## Screening crystals that contain carbon by electron–phonon coupling constant

Which of 10 crystals that contain carbon has an electron–phonon coupling constant of 0.268, within 0.010? Candidates are calculated one at a time, using PBEsol in the unnamed code. Known values of the Drude plasma energy, from earlier calculations, are as follows:

| candidate | structure | Drude plasma energy (eV) |
|---|---|---|
| ZrNbCN | P3m1 | 3.6 |
| ZrMoC2 | P-6m2 | 3.2 |
| Ta3WC2 | P3m1 | 4.6 |
| NbVC2 | R-3m | 5.4 |
| Mo2C | Pnnm | 6.1 |
| Nb2C | Pnnm | 4.1 |
| NbMo2CN2 | P-6m2 | 4.2 |
| V2GaC | R3m | 4.0 |
| WMoSiC | P3m1 | 4.0 |
| ZrTaC2 | P4/mmm | 6.4 |

Among crystals that contain carbon, a higher Drude plasma energy mostly goes with a larger electron–phonon coupling constant. Earlier results show this. The choice of candidate follows it.

The search starts with Mo2C. The result is 0.637. The value lies above the target. A candidate with a lower Drude plasma energy is needed. V2GaC, at 4.0 eV, gives 0.225. A straight line through the last two results points to a Drude plasma energy of roughly 4.2 eV. Among those left, NbMo2CN2 is nearest with 4.2 eV. Its result is 0.262. This crystal fits the requirement. No further candidates are needed.